Looking for the biaxial strain in the (001) plane that gives Cu2PdSn (P2_1/m) the wanted in-plane stress

Task: tune the biaxial strain in the (001) plane until Cu2PdSn (P2_1/m) has an in-plane stress of -0.732 GPa, within 0.200 GPa. All runs are r2SCAN in VASP 6.6.1. The available settings are limited to -1, -0.5, +0.5 and +1 %, and the answer must be sought among these.

Starting point -1 %, result -1.663 GPa. +0.5 % is the next setting to try, since the current value is too low and more stretching needs more tensile stress. It comes out at 0.820 GPa. A straight line through the last two runs hits the target at about -0.44 %. The nearest available setting is -0.5 %, which gives -0.829 GPa. That matches -0.732 GPa within the tolerance. Search finished.